# Search among films with (11-20) faces for a specified ionisation energy

Which of 9 films with (11-20) faces has an ionisation energy of 5.161 eV, to within 0.040 eV? Candidates are calculated one after another with PBE in GPAW 26.7.0. The band gap of each candidate is known from earlier calculations and is listed below.

| candidate | crystal structure | film | band gap (eV) |
|---|---|---|---|
| Ge3Sn(11-20) | P3m1 | 8.4 Å, H-capped | 1.0 |
| Li3As(11-20) | P6/mmm | 11.3 Å | 0.9 |
| AlInBAs3(11-20) | P3m1 | 3.9 Å | 1.5 |
| CsKBr2(11-20) | R-3m | 5.0 Å | 4.1 |
| CuAgCl2(11-20) | P3m1 | 3.9 Å | 1.4 |
| BP(11-20) | R-3m | 8.1 Å | 0.3 |
| GaInP2(11-20) | P3m1 | 8.1 Å | 1.7 |
| SnPb2SeS2(11-20) | P3m1 | 6.4 Å | 0.6 |
| GaInAs2(11-20) | P3m1 | 8.4 Å | 1.1 |

Earlier results for films with (11-20) faces show that those with a larger band gap mostly have a higher ionisation energy. This trend guides the choice of the next candidate.

For the first candidate, Ge3Sn(11-20), the calculation yields 4.691 eV.

Too low. The search turns to GaInP2(11-20), whose band gap of 1.7 eV is larger, and finds 5.377 eV.

From the last two results, a linear estimate suggests a band gap of about 1.5 eV. The nearest candidate still available is AlInBAs3(11-20), with a band gap of 1.5 eV. It returns 5.410 eV.

The result for AlInBAs3(11-20) runs against the expected trend, moving away from the target. The band gap therefore offers only partial guidance, and the search continues. With the value too high, GaInAs2(11-20) is chosen next for its smaller band gap of 1.1 eV. The calculation returns 5.125 eV.

The result is within the tolerance, and the search ends with this crystal.